Matching a set density within crystals of space group P3m1

We look among 12 crystals of space group P3m1 for one whose density is 4.8 g/cm³, to within 0.3 g/cm³. Each candidate is calculated separately with PET-OMat-S in UPET 0.3.1. Each candidate with its mean atomic mass, which we already have:

```
candidate	mean atomic mass (u)
Hf3W3CN5	97
YScGaN3	41
NiCuRh	75
Al2In4P3N3	54
HgPbTeS	142
Mg2Zn2TeS3	50
Al2B2AsN3	24
CrWMo2N4	60
Sc2AlGa3N6	34
Si7C	26
ZrTiTa2Co8	81
NbWMoC3	68
```

Earlier results on crystals of space group P3m1 link the two properties. Where the mean atomic mass is higher, the density is mostly higher as well, and this guides which candidate to try. The first run, for Mg2Zn2TeS3, gives 3.5 g/cm³. Since that is too low, we pick a crystal with a higher mean atomic mass, namely CrWMo2N4 at 60 u. It gives 10.4 g/cm³. A linear estimate puts the required mean atomic mass at about 52 u. Among the remaining crystals Al2In4P3N3, at 54 u, is nearest. Its result is 4.7 g/cm³. This crystal meets the condition, and the search ends here.